**Finding the pressure that gives LaAgSeO (I4_1md) a set band gap**

The task was to find the pressure that brought the band gap of LaAgSeO (I4_1md) to 0.421 eV, within 0.010 eV. Calculations were done with PBEsol in VASP. Runs were possible only at 0, 2, 4 and 6 GPa.

Starting at 0 GPa, we obtained 0.643 eV. Because the first run, at an extreme setting, already gave a value that was too high, the search could only move in one direction. 4 GPa came next and gave 0.488 eV. A linear estimate from the last two runs put the target near 5.7 GPa, so we ran at 6 GPa, the closest setting available. It gave 0.427 eV. This met the target of 0.421 eV within the tolerance after three runs in total.